A crystal with an electron affinity of 1.56 eV, to within 0.06 eV, is to be found among 8 films that contain sulfur. Each candidate is calculated in turn with vdW-DF-C09 in SIESTA 5.4.2. The geometries were taken from an earlier relaxation with PBEsol. For each candidate, the band gap had already been calculated. These values are collected in the table below.

```
candidate          crystal structure                    film  band gap (eV)
Mg2Si2SO5(100)                     –  12 Å, S at the surface          2.525
KCSN(010)                       Pbcm                   9.9 Å          4.210
CdPbSeS(11-20)                   R3m                   4.1 Å          1.878
Pb5Te2Se2S(11-20)                R3m                   4.4 Å          1.444
RbInS2(110)                    I-42d                   5.2 Å          2.849
CuAgS(100)                      Cmcm                   7.8 Å          1.566
Cd5Te2SeS2(11-20)                R3m                   4.3 Å          2.263
MgZn4Se4S(11-20)                 R3m                   4.0 Å          2.872
```

A trend known from earlier results for films that contain sulfur was used: a larger band gap mostly goes with a smaller electron affinity. The search begins with Mg2Si2SO5(100), which gives 3.38 eV. With the result too high, MgZn4Se4S(11-20) is taken next, as its band gap of 2.872 eV is larger. It gives 3.18 eV. A crystal with a larger band gap is required, as the last value is too high. KCSN(010), whose band gap is 4.210 eV, yields 1.57 eV. The target of 1.56 eV is matched within the tolerance by this crystal, and the search was closed after three runs.